**Screening crystals that contain selenium for a given Debye temperature**

This section looks for a crystal among 12 crystals that contain selenium whose Debye temperature is 329 K, give or take 9 K. Candidates are calculated one by one with MACE-MPA-0 in MACE. From earlier calculations, we have the following values of mean nearest-neighbour distance for the candidates.

| candidate | mean nearest-neighbour distance (Å) |
|---|---|
| TlCuSe2 (P-4m2) | 2.5196 |
| Mg5SeS4 (R3m) | 2.4832 |
| Na5InSe4 (P2_1/m) | 2.7867 |
| Mg2Zn3Se5 (R3m) | 2.5181 |
| AlInAg2Se4 (Ama2) | 2.4879 |
| Mg2Zn3Se4S (R3m) | 2.4735 |
| Cd6TeSe5 (Cm) | 2.7099 |
| Si3Se2O4 (C2) | 1.7774 |
| RhIr3Sb4Se4 (R3) | 2.5824 |
| Cd4Te2SeS (P3m1) | 2.7219 |
| Mg6TeSeO12 (R-3) | 1.9289 |
| MgZn5TeSe3S2 (Pm) | 2.4444 |

Earlier work on crystals that contain selenium suggests a helpful rule for them: where the mean nearest-neighbour distance is larger, the Debye temperature is mostly lower. This guides the choice.

Our first calculation, for AlInAg2Se4, yields 168 K. The last result is too low, which points to a crystal with a smaller mean nearest-neighbour distance. For Mg6TeSeO12, with 1.9289 Å, we get 619 K. With the result above the target, we try Mg5SeS4, whose mean nearest-neighbour distance of 2.4832 Å is larger. Its result is 331 K. This is the crystal we were looking for, so the search stops here.